## Pressure needed for a given band gap in TiOF2 (P4/mmm)

At which pressure does the band gap of TiOF2 (P4/mmm) reach 3.86 eV, within 0.01 eV? Calculations with HSE06 in VASP answer this. Before these calculations, the structures had been relaxed with LDA. We can run at 0, 1.5, 3, 4.5 and 6 GPa. No other settings are possible.

We start at 0 GPa. The result is 3.79 eV. The first run sat at the edge of the available settings. Its value came out too low. All remaining candidates lie on one side, and 3 GPa is next. It yields 3.84 eV. A straight line through the last two runs reaches the target at about 4.2 GPa. The nearest available setting is 4.5 GPa. It gives 3.87 eV. The result lies within the tolerance. No further runs are needed.

The runs appear below in the order in which they were carried out.

```
pressure (GPa)  band gap (eV)
0                        3.79
3                        3.84
4.5                      3.87
```